# A search among crystals of three elements for a given minimum direct gap

The following question is considered: which of 12 crystals of three elements has a minimum direct gap of 2.3 eV, within 0.1 eV? The minimum direct gap is obtained with LAK in VASP 6.6.1, one candidate after another. The crystal structures had been relaxed beforehand with PBEsol.

For all candidates the mean atomic mass is known in advance. The values are given in the following table.

```
candidate	structure	mean atomic mass (u)
Ge3Sn3N8	R-3m	49
Ca2GeO4	I4/mmm	31
GaInS2	Pmn2_1	62
Zn4PbSe5	R3m	86
LiNO3	R-3c	14
Ru4Si3Ge	R3	70
ScInO3	R3c	42
HfSnO3	cubic perovskite	69
TiGeO4	P2_1	31
HfTi3O8	Pm	38
Zn4TeSe3	R3m	78
YAlSe3	R32	71
```

Earlier results for crystals of three elements show that those with a higher mean atomic mass mostly have a smaller minimum direct gap. This is used to guide the choice of candidates. The search begins with YAlSe3, and its minimum direct gap is found to be 1.8 eV. This result is too low, so a crystal with a lower mean atomic mass is taken next: HfSnO3, with a mean atomic mass of 69 u. It gives 2.3 eV. With this, the crystal that was sought has been found.